Which of 11 crystals of three elements has a maximum zone-centre phonon frequency without LO shift of 246.9 cm⁻¹, within 20.0 cm⁻¹? We calculate the maximum zone-centre phonon frequency without LO shift for one candidate at a time with PBEsol in the unnamed plane-wave code.

The following table gives the known mean atomic mass for each candidate.

| candidate | mean atomic mass (u) |
|---|---|
| AgAuSn8 (C222) | 125.45 |
| VSiO4 (I4_1md) | 23.84 |
| Mg2SnTe3 (Immm) | 91.69 |
| GaAlSb2 (C222) | 85.06 |
| KPbAs (P4_2/mmc) | 107.07 |
| SnPb6S7 (R-3m) | 113.31 |
| Ti2SnC (P6_3/mmc) | 56.61 |
| AlAgO2 (R-3m) | 41.71 |
| TaSiGe2 (R-3m) | 88.57 |
| NaInS2 (I-42d) | 50.48 |
| CuAgBr2 (R-3m) | 82.81 |

Earlier results for crystals of three elements suggest a rule. Those with a higher mean atomic mass mostly show a lower maximum zone-centre phonon frequency without LO shift, and this steers the choice.

The search begins with KPbAs, which gives 301.8 cm⁻¹. The result exceeds the target. We pick a crystal with a higher mean atomic mass, SnPb6S7 at 113.31 u, and obtain 234.1 cm⁻¹. This crystal is the one that was looked for, and the search ends.